InCu2Ag (F-43m): determination of the pressure required for a specified mean nearest-neighbour distance

At what pressure does InCu2Ag (F-43m) have a mean nearest-neighbour distance of 2.6903 Å, within 0.0030 Å? This is determined by calculation, using r2SCAN in the unnamed code. Runs are limited to 0, 2, 4, 6 and 8 GPa, and no intermediate settings are available.

The first run, at 0 GPa, gives 2.7172 Å. The result stands too high, and pressure usually brings the atoms closer together. On that basis 2 GPa is chosen next and gives 2.7022 Å. A straight line through the last two runs reaches the target at about 3.6 GPa. The nearest available setting is 4 GPa, which gives 2.6884 Å. This meets the target of 2.6903 Å within tolerance. The search is complete after three runs.